## Finding the share of Al replaced by Li that gives CaAl2 (cubic Laves) the wanted lattice parameter a

Our goal here: a lattice parameter a of 6.09 Å for CaAl2 (cubic Laves), within 0.02 Å, by choosing the right share of Al replaced by Li. All runs are done with SevenNet-0 in SevenNet 0.13.0. Runs can only be done at the following settings: 0, 62.5, 87.5 and 100 %.

The first setting is 62.5 %, which gives 5.89 Å. We are below the target and do not yet know which way to go, so we also run at 0 %. That gives 5.67 Å. We moved away from the target, so the next run is at 87.5 %, on the other side. It gives 6.08 Å. That is close enough to 6.09 Å, and the search ends after three runs.